The question is which biaxial strain in the (001) plane gives In5As3N2 (C2) a density of 6.33 g/cm³, to within 0.01 g/cm³, and it is answered by LDA calculations in SIESTA. Here the available settings are -1.5, -1, -0.5 and 0 %, and results exist for no others.

The first run, at 0 %, gives 6.30 g/cm³.

As the value we have is too low, we use the fact that stretching a crystal usually lowers its density to decide where to go next. This points to −1 %, for which the calculation gives 6.36 g/cm³.

A linear estimate based on the last two runs gives about −0.50 %. The nearest possible setting, −0.5 %, yields 6.33 g/cm³.

This meets the target of 6.33 g/cm³ within the tolerance, which ends the search.